To find which of 11 crystals that contain silicon reaches a shear modulus of 139 GPa within 4 GPa, we ran PET-OMAD-S calculations in UPET, one candidate at a time.

Earlier calculations had given the volume per atom for every candidate, as shown in the following table.

```
candidate	structure	volume per atom (Å³)
CoNiSi4	P4/mmm	12.658
TiSiSe	P4/nmm	15.716
Si7C	P-4m2	17.240
Si4Ge7Sn5	P3m1	25.433
Si5Sn	P2/m	22.009
Sc2Ta2AlGa3Si4	C2	15.926
RuSiO4	I4_1md	9.108
Si4PbC5	P3m1	11.727
YSi2	P6/mmm	18.599
Cu6SiSn	Pmm2	12.690
Ta2Nb2Si3Ge	Pm	15.915
```

We used a trend from earlier results for crystals that contain silicon: those with a larger volume per atom mostly have a lower shear modulus. We started with Ta2Nb2Si3Ge, which gave 62 GPa. This was too low, so a crystal with a smaller volume per atom came next: RuSiO4, whose volume per atom is 9.108 Å³. It gave 138 GPa. The result was within the tolerance, and the search ended with this crystal.